**Search among crystals of space group P3m1 for a target minimum optical phonon frequency**

Among 10 crystals of space group P3m1, the search looks for a minimum optical phonon frequency of 39.2 cm⁻¹, allowing 4.0 cm⁻¹. Each candidate is calculated separately with PBE in CP2K. The candidates and their known mean atomic masses:

```json
[
  {"candidate": "GeSnPbC", "mean atomic mass (u)": 102.6},
  {"candidate": "CdPbTeSe", "mean atomic mass (u)": 131.5},
  {"candidate": "HgSiPN", "mean atomic mass (u)": 68.4},
  {"candidate": "Si2SnC3", "mean atomic mass (u)": 35.2},
  {"candidate": "LaYO3", "mean atomic mass (u)": 55.2},
  {"candidate": "Si3C", "mean atomic mass (u)": 24.1},
  {"candidate": "ZnGeO2", "mean atomic mass (u)": 42.5},
  {"candidate": "AlBiAsP", "mean atomic mass (u)": 85.5},
  {"candidate": "HgSiAsN", "mean atomic mass (u)": 79.4},
  {"candidate": "MnZnSO", "mean atomic mass (u)": 42.1}
]
```

The choice of the next candidate follows a trend from earlier results for crystals of space group P3m1: where the mean atomic mass is higher, the minimum optical phonon frequency is mostly lower. The first candidate is HgSiPN. Its minimum optical phonon frequency comes out as 66.3 cm⁻¹. Since the value is above the target, the search moves to a higher mean atomic mass. HgSiAsN, at 79.4 u, yields 53.4 cm⁻¹. Fitting a straight line to the last two points places the target near a mean atomic mass of 91.5 u. AlBiAsP, with 85.5 u, is nearest among those left and yields 40.5 cm⁻¹. The search ends with this crystal.